For Si2GeC3 (P6_3mc), the biaxial strain in the (11-20) plane is sought at which the band gap equals 2.394 eV within 0.009 eV. The search uses GFN1-xTB as implemented in tblite 0.8.0. It should be borne in mind that the workflow permits runs at -2.4, -1.6, -0.8 and 0 % alone.

The first run, at 0 %, gives 2.509 eV.

The first run was made at one end of the range of settings, and its value came out too high. Only settings on one side of it therefore remain, so −1.6 % was run next, giving 2.395 eV. The result is within tolerance, which concludes the search.